**Matching a target elastic constant C33 within crystals that contain titanium**

Using PET-MAD-S 1.6 in UPET 0.3.1, we calculate the elastic constant C33 of 12 crystals that contain titanium one by one until one comes within 10.0 GPa of 543.3 GPa. Earlier calculations give the formation energy for each candidate:

```
candidate,structure,formation energy (eV/atom)
HfTiN2,P4/mmm,-1.93
TiWN,P3m1,-0.86
TiTaRu2,P4/mmm,-0.62
Ti2AlPt,P3m1,-0.46
Ti3Al2W,P4/mmm,-0.30
Ti2MoCN2,I4/mmm,-1.27
TiAg4S4,I-42m,-0.58
TiMoN2,R3m,-0.94
Ti2AlAg,P3m1,-0.05
TiAl2Rh,P-6m2,-0.54
La2TiS2N2,P-6m2,-1.51
TiNbSi2,P-6m2,-0.38
```

The choice is guided by a trend seen in earlier results for crystals that contain titanium: the ones with a higher formation energy mostly have a lower elastic constant C33.

1. Starting with La2TiS2N2, we get 308.2 GPa.
2. That is too low, so we pick a crystal with a lower formation energy next: HfTiN2, whose formation energy is -1.93 eV/atom. It gives 540.2 GPa.

So this crystal matches within the tolerance, and the search stops here.